Using r2SCAN+D3(BJ) in VASP 6.6.1, we look for the strain along [0001] under uniaxial stress at which the band gap of HfS2 (CdI2 type) equals 1.323 eV to within 0.009 eV. For this question the available settings are -2, -1, 0, +1 and +2 %. Intermediate values cannot be run.

A first run at +1 % yields 1.403 eV. The result lies above the target, but a single run says nothing about the direction. A second run at +2 % gives 1.443 eV. Drawing a straight line through the last two results, we expect the target at about −1.0 %. The nearest setting we can use is −1 %, and it gives 1.318 eV. This meets the target of 1.323 eV within the tolerance, so no further runs are needed.